This section determines the biaxial strain in its plane at which the film height of YInTe2Cl2 (single layer) reaches 3.44 Å, within 0.01 Å, using PET-OMAD-S calculations in UPET 0.3.1. Runs can be carried out at 0, +1.2, +2.4 and +4.8 %, and at no other setting.

The search begins at 0 %, where the result is 3.49 Å. The value from the first run, made at the end of the available range, is too high. The search accordingly moves to the settings that remain on one side, beginning with +2.4 %, which gives 3.39 Å.

A linear estimate from the last two results places the target near +1.2 %. The closest setting available, +1.2 %, yields 3.44 Å. This satisfies the tolerance, which concludes the search.

The following table gives all runs in the order in which they were carried out.

```
strain (%)  height (Å)
0                 3.49
2.4               3.39
1.2               3.44
```